Task: find the pressure at which KLaHf2O6 (Fm-3m) has a mean nearest-neighbour distance of 2.1953 Å, give or take 0.0020 Å. Each run uses r2SCAN in the unnamed code. We can only run the calculations at 0, 3, 6, 9 and 12 GPa.

At 6 GPa, the starting point, the value is 2.2019 Å. The current value is too high. It is known that pressure usually brings the atoms closer together. This points towards 12 GPa, which gives 2.1818 Å.

From the last two runs, a linear estimate gives roughly 8.0 GPa. The closest setting we can use is 9 GPa. There the value is 2.1915 Å. Here no setting is good enough. The target, 2.1953 Å, lies between the results for 6 GPa and 9 GPa, which are neighbours. Both are outside the tolerance. Of the two, 9 GPa comes closest with 2.1915 Å. Interpolating linearly, the target would be reached at about 7.9 GPa.